Adjusting the minimum direct gap of LiMgN (Pnma) by biaxial strain in the (100) plane

We want to find the biaxial strain in the (100) plane at which the minimum direct gap of LiMgN (Pnma) comes to 2.197 eV, to within 0.010 eV, and use LDA calculations in GPAW 26.7.0 for this purpose. These calculations start from structures relaxed with PBEsol, not with the method used for the properties themselves. The calculations can only be run at the following settings: -4.5, -3, -1.5 and 0 %.

The search begins at 0 %, where the value is 2.349 eV.

Since the first run, made at the end of the range, gave a value that was too high, every setting that could lower it lies on the same side. We take -1.5 % next and find 2.283 eV.

A linear estimate based on the last two runs places the target at roughly -3.5 %. At -3 %, the closest setting we can use, the result is 2.202 eV.

Since this lies within the tolerance, no further runs are needed. In total the search took three runs.